Task: which of 8 crystals of three elements has a minimum direct gap of 1.4 eV, within 0.1 eV? We calculate the minimum direct gap with LDA in CP2K, one candidate at a time.

Earlier calculations give the volume per atom of each candidate. The table lists them.

| candidate | volume per atom (Å³) |
|---|---|
| ZnAl2S4 (spinel) | 17.300 |
| AlGa3P4 (Amm2) | 19.796 |
| Mg3NF3 (Pm-3m) | 10.541 |
| In3Se2S (Cm) | 27.166 |
| AlB3N4 (Amm2) | 6.833 |
| BiOF (P4/nmm) | 14.133 |
| InCuBr4 (P2/m) | 25.150 |
| CdHgI4 (P-4m2) | 38.359 |

For crystals of three elements, earlier results show that a larger volume per atom mostly goes with a smaller minimum direct gap. We use this to pick the next candidate. The first candidate is In3Se2S. The calculation gives 0.3 eV. The result is too low. Next comes a crystal with a smaller volume per atom. We take AlGa3P4 (19.796 Å³) and get 1.5 eV. This is the crystal we were looking for.